We have 13 crystals of space group P-43m and want the one with a mean nearest-neighbour distance of 2.1991 Å, allowing 0.0300 Å. The mean nearest-neighbour distance is calculated with r2SCAN+D3(BJ) in GPAW for one candidate at a time.

For every candidate, the mean atomic mass is known in advance. Here are the values:

| candidate | mean atomic mass (u) |
|---|---|
| NaAg3I4 | 106.8 |
| Ga3AlAs4 | 67.0 |
| SiGe3C4 | 36.8 |
| SnI4 | 125.3 |
| Li4Al3GaC4 | 18.9 |
| In4PN3 | 66.5 |
| Ag3AuCl4 | 82.8 |
| ZrI4 | 119.8 |
| HfBr4 | 99.6 |
| GaB3P4 | 28.3 |
| Ga4PN3 | 44.0 |
| Al3BAs4 | 48.9 |
| Na3LiCl4 | 27.2 |

For crystals of space group P-43m, a higher mean atomic mass mostly goes with a larger mean nearest-neighbour distance, according to earlier results. This helps us decide which candidate to try.

Starting with SiGe3C4, we get a mean nearest-neighbour distance of 1.9250 Å. Since we are below the target, we move to a higher mean atomic mass and try Ga3AlAs4, with a mean atomic mass of 67.0 u. This gives 2.4461 Å. The last two results, joined by a straight line, point to a mean atomic mass of about 52.7 u. Among those left, Al3BAs4 is closest at 48.9 u. It gives 2.2605 Å. A linear estimate gives a mean atomic mass of about 42.9 u for the target. The nearest remaining candidate is Ga4PN3 (44.0 u), which gives 2.0413 Å. This is where the search stops without a match. Going by the results so far and the rule we used to pick candidates, the crystal we want should have a mean atomic mass between 44.0 u and 48.9 u. None of the untried candidates falls in that window. The closest we got was Al3BAs4, with 2.2605 Å.